**Finding the biaxial strain in the (0001) plane that gives ZrTi3N4 (R-3m) a chosen volume per atom**

This search uses PET-OMat-S in UPET to find the biaxial strain in the (0001) plane at which ZrTi3N4 (R-3m) reaches a volume per atom of 10.08 Å³ within 0.03 Å³. Runs were not possible at arbitrary settings. We could use -1.5, 0, +1.5 and +3 % and no others.

We begin at 0 % and obtain 10.25 Å³.

The result so far is too high. Since stretching a crystal usually gives it more volume, the next setting should lie on the side that corrects this, so we ran -1.5 %, which gave 10.07 Å³.

This meets the target within the tolerance, and the search stops here. All together, two runs were made.